Which of the crystals of two elements has the wanted Debye temperature

Using SG4 in VASP, we calculate the Debye temperature of candidates from a set of 12 crystals of two elements, one at a time, until one lies within 30.0 K of 177.4 K.

Earlier calculations give the mean nearest-neighbour distance for each of the candidates, as listed below.

```
candidate	structure	mean nearest-neighbour distance (Å)
SnO2	I4_1/amd	2.066
HgSe	zinc blende	2.661
W3Mo	Fm-3m	2.730
Be2C	antifluorite	1.865
InSb	zinc blende	2.821
HgS	zinc blende	2.549
WMo3	Fm-3m	2.718
ReO3	ReO3 type	1.884
WMo	CsCl type	2.724
SnO2	Pbca	2.054
SnO2	rutile	2.067
Mg2C	antifluorite	2.346
```

The choice is guided by what earlier results show for crystals of two elements: where the mean nearest-neighbour distance is larger, the Debye temperature is mostly lower.

The first candidate is Mg2C, and its Debye temperature comes out as 795.8 K. Since the result is too high, the next candidate should have a larger mean nearest-neighbour distance. We take InSb (2.821 Å) and get 191.5 K. That matches the target within the tolerance, and the search ends with this crystal.